We want a density of 8.36 g/cm³ for CoAs (Pnma), within 0.02 g/cm³. The setting to change is the biaxial strain in the (001) plane. All runs are SevenNet-l3i5 calculations in SevenNet. The available settings are -3, -1.5, 0, +1.5 and +3 %. Runs at any other setting are not possible.

We begin with 0 % and obtain 8.27 g/cm³.

From physics we know that stretching a crystal usually lowers its density. The current value is too low, so we move to -1.5 %. The result is 8.35 g/cm³. This is close enough to 8.36 g/cm³. The search ends after two runs.